Using SIESTA with PBE, the minimum direct gap was computed candidate by candidate to find which of 11 crystals that contain silicon comes to 1.2 eV within 0.1 eV. Before these calculations, the structures had been relaxed with PBEsol. For each candidate, the known mean atomic mass is given in the following table.

```
candidate           mean atomic mass (u)
YTaSi2O8 (I-4m2)                      38
SiPbP2 (P3m1)                         74
ZrSi5N8 (I-4)                         25
Si9Ge (I-4)                           33
SiO2 (P6_222)                         20
Ti3SiO8 (R-3)                         25
Si13Ge (R3m)                          31
Si3Ge3N8 (R-3m)                       30
HfSiGeN4 (Pm)                         48
TiSi5N8 (Pm)                          21
ZrSiGe2O6 (P4/mmm)                    36
```

Since, for crystals that contain silicon, a higher mean atomic mass has mostly been found together with a smaller minimum direct gap, this trend served as a guide for the choice.

Calculation starts with TiSi5N8, which gives 2.3 eV. As the value is above the target, Si9Ge is chosen next for its higher mean atomic mass of 33 u, and it gives 1.3 eV. Hence this crystal is the one being looked for, and no further candidates need to be examined.